# Finding a crystal with a chosen maximum zone-centre phonon frequency without LO shift among crystals that contain nitrogen

Target: maximum zone-centre phonon frequency without LO shift of 456.6 cm⁻¹ ± 30.0 cm⁻¹ among 12 crystals that contain nitrogen. Candidates are calculated one by one with PBEsol in VASP. Each candidate's mean nearest-neighbour distance is already known from earlier calculations, as listed below.

```
candidate        mean nearest-neighbour distance (Å)
HfTi2N3 (P-3m1)                                2.143
B4PN3 (Pm)                                     1.623
BaSrIN (R3m)                                   2.881
Sr3PN (Pm-3m)                                  2.715
LiCSN (P6_3mc)                                 1.478
Co2NF (P-4m2)                                  1.837
AlGa2N3 (Immm)                                 2.066
TiWN (P4/nmm)                                  2.133
Lu4PN3 (Pm-3m)                                 2.463
Ta5NbN6 (P-62m)                                2.078
BaCaIN (Pmm2)                                  2.576
WN2 (P6_3/mmc)                                 1.626
```

For crystals that contain nitrogen, earlier results link mean nearest-neighbour distance and maximum zone-centre phonon frequency without LO shift: where the mean nearest-neighbour distance is larger, the maximum zone-centre phonon frequency without LO shift is mostly lower. This sets the order of the search.

The search starts at Co2NF, which gives a maximum zone-centre phonon frequency without LO shift of 919.5 cm⁻¹. Too high, so a crystal with a larger mean nearest-neighbour distance is next: TiWN (mean nearest-neighbour distance 2.133 Å). It gives 546.7 cm⁻¹. From the last two results on a straight line, the target lies at about 2.205 Å in mean nearest-neighbour distance. The run on HfTi2N3 (2.143 Å) gives 576.5 cm⁻¹. The result for HfTi2N3 moved away from the target, against the rule of thumb. Mean nearest-neighbour distance is not all that counts. The search continues. To bring the value down, Lu4PN3 is chosen for its larger mean nearest-neighbour distance (2.463 Å). Result: 442.8 cm⁻¹. This crystal meets the target within the tolerance. The search stops here.